The target is a density of 4.89 g/cm³ for WO3 (P6/mmm), within 0.10 g/cm³. The setting to vary is share of W replaced by Mo. Each run uses r2SCAN in the unnamed code. The settings at which a calculation may be performed are restricted to 0, 33.3, 66.7 and 100 %.

The first run is at 100 %. It gives 4.02 g/cm³. The first run used a setting at one end of the range. Its result was too low. Only settings on one side remain. The next run uses 66.7 %. It gives 4.83 g/cm³. The target is 4.89 g/cm³, and this is within the tolerance. We stop here.